We want to find the biaxial strain in the (0001) plane at which the in-plane stress of Si3Ge2C5 (P3m1) reaches -14.467 GPa, within 1.000 GPa. To answer this, we run calculations with GFN1-xTB in tblite 0.8.0. Our runs are limited to the settings -3, -1.5, +1.5 and +3 %.

The first run, at -1.5 %, gives -7.118 GPa.
The current value is too high, and more stretching needs more tensile stress. The next setting is therefore -3 %. It returns -14.980 GPa.
This lies within the tolerance of the target, so the search ends after two runs.